## A target minimum direct gap among crystals that contain selenium

Using r2SCAN+D3(BJ) in VASP 6.6.1, we calculate the minimum direct gap of 10 crystals that contain selenium one at a time until one lies within 0.050 eV of 1.876 eV. Known values of the mean nearest-neighbour distance from earlier calculations are given for all candidates in the table below.

| candidate | mean nearest-neighbour distance (Å) |
|---|---|
| Ga2SeS (Cm) | 2.38 |
| W2Mo2SeS7 (P3m1) | 2.41 |
| ZrTeSe (P6_3mc) | 2.77 |
| Se2C (rutile) | 1.69 |
| Al4Se3S (Cm) | 2.39 |
| Zr2HfSe3S3 (P3m1) | 2.60 |
| GeSnSe3S (Pm) | 2.54 |
| W3Se2S4 (Cm) | 2.43 |
| MoTeSe (P-3m1) | 2.60 |
| Ga6In2Se5S3 (P3m1) | 2.46 |

The search is guided by earlier results for crystals that contain selenium: where the mean nearest-neighbour distance is larger, the minimum direct gap is mostly smaller.

1. The search begins with Se2C, which gives 2.462 eV.
2. This is too high, so the next candidate has a larger mean nearest-neighbour distance: Ga2SeS, with 2.38 Å. It gives 2.143 eV.
3. The value is too high. GeSnSe3S, with a larger mean nearest-neighbour distance of 2.54 Å, comes next and gives 0.573 eV.
4. The last two results, joined by a straight line, point to a mean nearest-neighbour distance near 2.41 Å. Running W2Mo2SeS7, whose mean nearest-neighbour distance of 2.41 Å is the nearest among those left, gives 1.219 eV.
5. A straight line through the last two results puts the target at a mean nearest-neighbour distance of about 2.28 Å. Of those left, Al4Se3S comes nearest (2.39 Å), and it gives 1.842 eV.

Al4Se3S meets the target with 1.842 eV. The search took five runs.